# Finding the share of Ni replaced by Pt that gives YNi5 (P6/mmm) a wanted volume per atom

Here we search for the share of Ni replaced by Pt that gives YNi5 (P6/mmm) a volume per atom of 16.820 Å³, within 0.200 Å³, using PBEsol in GPAW. The choice is limited to 0, 60, 80 and 100 %, the only settings at which runs can be made.

The first run, at 100 %, gives 17.739 Å³.

The first result, taken at an end of the range, was too high. That leaves settings on one side only, so we go on with 80 %, which yields 16.726 Å³.

This meets the target within the tolerance, and the search ends.

An interpolation between the runs puts exactly 16.820 Å³ at about 81.9 %.